We look for the strain along [010] under uniaxial stress at which Sb4Se3S3 (Pm) has a minimum direct gap of 1.232 eV (to within 0.004 eV), using r2SCAN+D3(BJ) in VASP. Runs can be performed at -0.5, 0, +0.5 and +1 %, but not at any intermediate setting.

A first run at +1 % gives 1.148 eV. The first run used an end setting of the range and gave a value that is too low, so only settings on one side remain. We therefore continue with +0.5 %, which gives 1.185 eV. Fitting a straight line to the last two runs gives about −0.14 %. Running at 0 %, the nearest setting, yields 1.194 eV. The last step went the right way but not far enough, so we go on to −0.5 %, which gives 1.233 eV. That result meets the target of 1.232 eV within the tolerance, and we stop after four runs.

Below is a summary of every run so far, listed in the order they were done.

| strain (%) | minimum direct gap (eV) |
|---|---|
| 1 | 1.148 |
| 0.5 | 1.185 |
| 0 | 1.194 |
| −0.5 | 1.233 |